Goal for ZrO2 (P2_1/c): find the thickness of a film with (010) faces at which its ionisation energy reaches 3.431 eV, within 0.010 eV. We calculate this with PBE in SIESTA. The available settings are limited to 5.2, 7.9, 10.5 and 13.1 Å, and the answer must be sought among these.

The first run, at 7.9 Å, gives 3.543 eV. That is too high, and one run doesn't show which way to go, so we tried 10.5 Å next. It gives 3.470 eV. Good direction, too small a step. Going further to 13.1 Å gives 3.435 eV. This falls within the tolerance of the target, and the search ends after three runs.